The aim was to find the share of Ga replaced by Al that brings the mean nearest-neighbour distance of Ga3As2P (Imm2) to 2.3991 Å, within 0.0007 Å. The calculations used PBEsol in VASP. No setting other than 0, 16.7, 66.7, 83.3 and 100 % is accessible to the calculations.

The initial run at 66.7 % resulted in 2.3973 Å.

The value was too low, but one run cannot show the direction. We therefore ran a second calculation at 16.7 % and obtained 2.3894 Å.

A straight line through the last two runs reaches the target at about 78 %. The nearest available setting is 83.3 %, which gave 2.3991 Å.

This meets the tolerance. In total, the search required three runs.